### Searching among crystals of space group R3m for a chosen minimum direct gap

Which of 13 crystals of space group R3m has a minimum direct gap of 0.8 eV, within 0.1 eV? To answer this, the minimum direct gap of one candidate after another is calculated with PBEsol in VASP.

The table below gives the formation energy of each candidate, taken from earlier calculations.

| candidate | formation energy (eV/atom) |
|---|---|
| ScInCd3O6 | −1.6847 |
| GaSb4N5 | 0.4130 |
| ScAgSeS | −1.1200 |
| Cu4PbP10 | −0.1326 |
| AlGa4AsP4 | −0.4140 |
| ZnInPTe | −0.2970 |
| Zr2NiPtSn2 | −0.8961 |
| YGa2InN4 | −0.4261 |
| Al2Ga3N5 | −0.9667 |
| Ge4SnTe4S | −0.1613 |
| Al8As5P3 | −0.4790 |
| Zn3Al2O6 | −2.1687 |
| Cd3PbSe4 | −0.4722 |

Among crystals of space group R3m, a higher formation energy has mostly gone together with a smaller minimum direct gap in earlier results, and the search uses this as a guide.

The first candidate is GaSb4N5, and its minimum direct gap comes out as 0.5 eV.

The result lies below the target, so the next choice is Cu4PbP10, with a lower formation energy of −0.1326 eV/atom. This gives 0.9 eV.

This is the crystal the search was looking for, so no further candidates need to be checked.